## Setting the volume per atom of MoSeS (P-3m1) by varying the strain along [11-20] under uniaxial stress

We ask at which strain along [11-20] under uniaxial stress the volume per atom of MoSeS (P-3m1) reaches 19.079 Å³, within 0.010 Å³. We answer this with PET-MAD-S 1.6+D3(BJ) calculations in UPET. Calculations are available only at -1.5, -1, -0.5 and 0 %.

The first run, at 0 %, gives 19.103 Å³.

The current result is too high. It is known that stretching a crystal usually gives it more volume. This points to −1 %, which yields 18.989 Å³.

The values at −1 % and 0 % lie on either side of the target. A run at −0.5 % in between yields 19.050 Å³.

No available setting meets the target. The neighbouring settings −0.5 % and 0 % bracket 19.079 Å³, but both miss the tolerance. 0 % comes closest and gives 19.103 Å³. A straight line between the two results crosses the target near −0.23 %.

The following table records each run in the sequence in which it was carried out.

```
strain (%)  volume per atom (Å³)
0                         19.103
−1                        18.989
−0.5                      19.050
```